The task is to find which of 11 crystals of space group P3m1 has a band gap of 3.43 eV, within 0.06 eV. We shall calculate the band gap with PBEsol in PySCF, taking one candidate after another. Note for beginners: the structures were not relaxed with the same method. That step was done beforehand with r2SCAN. Before we start, here is the mean atomic mass of each candidate, which is known in advance.

```
candidate    mean atomic mass (u)
CaMg2AsP                       39
BaMg2AsP                       58
SrMg2AsP                       48
Si3Ge                          39
AlGeP                          44
Al5GaN6                        24
TiSiC2                         25
Ge4SnPb                       103
InBN2                          38
Hg2SeS                        128
Al3GaIn2As6                    69
```

Among crystals of space group P3m1, a higher mean atomic mass has mostly gone with a smaller band gap in earlier results, and this helps us decide what to try next. First, Al3GaIn2As6: the calculation gives 0.20 eV. Since the value is too low, we look for a lower mean atomic mass. Al5GaN6 has 24 u, and its result is 3.45 eV. This lies within the tolerance, so we have found our crystal after two runs.